**The biaxial strain in its plane that gives AlPd4RuI2 (single layer) a chosen mean nearest-neighbour distance**

The task is to find a biaxial strain in its plane for AlPd4RuI2 (single layer). At that biaxial strain in its plane, the mean nearest-neighbour distance should be 2.7288 Å, within 0.0002 Å. Calculations with PBE in Quantum ESPRESSO 7.5 answer this. The settings at which a calculation may be performed are restricted to 0, +1, +2 and +3 %.

The first run is at 0 %. It gives 2.7292 Å.

The first value was too high. It came from a setting at the end of the range. Every other setting lies on the same side. We try +2 % and get 2.7257 Å.

One result is above the target, the other below. They come from 0 % and +2 %. The next run is at +1 %, and it yields 2.7281 Å.

No setting meets the target of 2.7288 Å. The target lies between the results for 0 % and +1 %. These two settings are neighbours. Neither result is within the tolerance. The closest is 0 %, at 2.7292 Å. A straight line between the two results reaches 2.7288 Å at about +0.4 %.

Here are all the runs described above. They are listed in the order they were made.

\begin{tabular}{lr}
\hline
strain (\%) & mean nearest-neighbour distance (Å) \\
\hline
0 & 2.7292 \\
2 & 2.7257 \\
1 & 2.7281 \\
\hline
\end{tabular}